**Share of S replaced by Se and the lattice parameter a of AlGaS3 (Cm)**

For AlGaS3 (Cm), the aim is a lattice parameter a of 15.43 Å within 0.05 Å, reached by varying the share of S replaced by Se. The runs use PET-OMAD-S in UPET 0.3.1. Runs can be carried out at 0, 33.3, 50, 83.3 and 100 %, and at no other setting.

The search begins at 100 %, where the result is 16.33 Å. The value from the first run, made at the end of the available range, is too high. The search accordingly moves to the settings that remain on one side, beginning with 83.3 %, which gives 16.31 Å. The direction was correct but the change too small. A run further on, at 33.3 %, yields 15.63 Å. The last step did not go far enough, so 0 % follows, with a result of 15.41 Å. This value lies within the tolerance of the target, so the search stops here.